## Matching a target Debye temperature within crystals that contain gallium

Target: a Debye temperature of 361.0 K, within 10.0 K. Candidates: 8 crystals that contain gallium. I calculate them one by one with PBE, in VASP 6.6.1. Known mean atomic mass for all candidates:

| candidate | mean atomic mass (u) |
|---|---|
| Al2GaInSb4 (I-42m) | 90.69 |
| Ga3InN4 (Pm-3m) | 47.50 |
| GaAlN2 (P-4m2) | 31.18 |
| GaIr (CsCl type) | 130.97 |
| GaInP2 (P-4m2) | 61.62 |
| AlGaInAsP2 (Pmm2) | 58.07 |
| AlGa (R-3m) | 48.35 |
| GaInN2 (R-3m) | 53.14 |

Earlier results for crystals that contain gallium show that those with a higher mean atomic mass mostly have a lower Debye temperature. I use this to choose candidates. I start with GaIr. Its Debye temperature comes out at 228.5 K. Too low a result was obtained, and the next candidate, Al2GaInSb4, was picked for its lower mean atomic mass of 90.69 u. Its result is 245.7 K. Below target. The next choice is GaInP2, with a lower mean atomic mass of 61.62 u, giving 345.8 K. A straight line through the last two results puts the target at a mean atomic mass of about 57.21 u. Of those left, AlGaInAsP2 comes nearest, at 58.07 u. It gives 356.4 K. This is the crystal I was looking for.